For AlBPN (P3m1), we look for the share of Al replaced by Ga at which the volume per atom comes to 11.807 Å³, allowing a deviation of 0.030 Å³. Each run uses revPBE in GPAW. Calculations are available only at the following settings: 0, 33.3, 66.7 and 100 %.

Starting at 100 %, the calculation yields 12.389 Å³. Here the first result is too high, and it came from an extreme setting. That leaves settings on one side only. Taking 66.7 % next, we obtain 12.197 Å³.

The last step helped but did not go far enough. At 0 % the result is 11.823 Å³. We have reached the target of 11.807 Å³ within the tolerance, so we stop.